At which pressure does the change in volume per atom of B5As3N2 (Imm2) reach -5.09 %, within 0.40 %? This is determined by calculations with PET-OMat-S in UPET. Calculations can be carried out at 4, 8, 12 and 16 GPa and at no other settings.

Starting at 4 GPa, a value of -2.17 % is found. Since the first run, at the outermost setting, came out too high, the search is confined to the settings on one side of it. The next run, at 12 GPa, gave -5.91 %. Bracketed by 4 GPa and 12 GPa, the target is next sought at 8 GPa: -4.12 %. Neither 8 GPa nor 12 GPa gives a result within the tolerance, although the target of -5.09 % lies between their results and no setting exists between the two. Closest result: -5.91 %, for 12 GPa. The target would be reached at about 10.2 GPa on a straight line between the two results.

A record of all runs, in chronological order, is given below.

| pressure (GPa) | change in volume (%) |
|---|---|
| 4 | -2.17 |
| 12 | -5.91 |
| 8 | -4.12 |